Which of 12 aluminium-doped crystals has a substitution energy of 0.7 eV, within 0.1 eV? The substitution energy is calculated for one candidate at a time, with LDA in CP2K.

Earlier calculations give the change in volume per atom for every candidate. These values are listed here.

\begin{tabular}{lrrr}
\hline
candidate & crystal structure & defect & change in volume (\%) \\
\hline
Si2Ge3Sn5 & R3m & Al-doped, cell of 30 atoms & -1.28 \\
ZnSiAsP & Cc & Al-doped, cell of 32 atoms & 0.68 \\
SnC7 & P-43m & Al-doped, cell of 32 atoms & -2.96 \\
CdHgTeSe & R3m & Al-doped, cell of 28 atoms & -0.34 \\
NiSi2 & I4/mmm & Al-doped, −0.75\% biaxial strain in the (001) plane, cell of 24 atoms & 3.33 \\
CdZnS2 & P-4m2 & Al-doped, cell of 32 atoms & -0.22 \\
MgHgS2 & R3m & Al-doped, +1.5\% biaxial strain in the (0001) plane, cell of 28 atoms & -0.77 \\
Si7Ge6C & R3 & Al-doped, cell of 28 atoms & 0.65 \\
Ge7Sn & P3m1 & Al-doped, cell of 32 atoms & -1.68 \\
Ga3InSb2As2 & P3m1 & Al-doped, +1.6\% biaxial strain in the (0001) plane, cell of 32 atoms & -0.03 \\
GeBi2Te4 & R-3m & Al-doped, cell of 28 atoms & -0.60 \\
Cd2HgS3 & Imm2 & Al-doped, −0.75\% biaxial strain in the (001) plane, cell of 30 atoms & -0.60 \\
\hline
\end{tabular}

Guide for this search: among aluminium-doped crystals, those with a larger change in volume per atom mostly have a higher substitution energy. This comes from earlier results. Starting candidate: Al-doped GeBi2Te4, with -0.3 eV. Too low. So the next pick has a larger change in volume per atom. Al-doped Si7Ge6C, with 0.65 %, gives 0.7 eV. The target was 0.7 eV. This crystal meets it. No further candidates are needed.